This search concerns TiMo (Cmmm): which strain along [001] under uniaxial stress brings its mean nearest-neighbour distance to 2.6657 Å, within 0.0030 Å? Each run is a calculation with PBEsol in VASP 6.6.1. Calculations are possible at -1.5, 0, +1.5 and +3 % and at no other settings.

The search begins at -1.5 %, with a result of 2.6212 Å.

It is known that stretching a crystal usually moves its atoms apart. With the current value too low, this points to 0 % as the next setting, which gives 2.6429 Å.

From a straight line through the last two points, about +1.6 % is expected to meet the target. The nearest setting is +1.5 %, and it gives 2.6652 Å.

This meets the target: at +1.5 %, the value is 2.6652 Å. In all, three runs were made.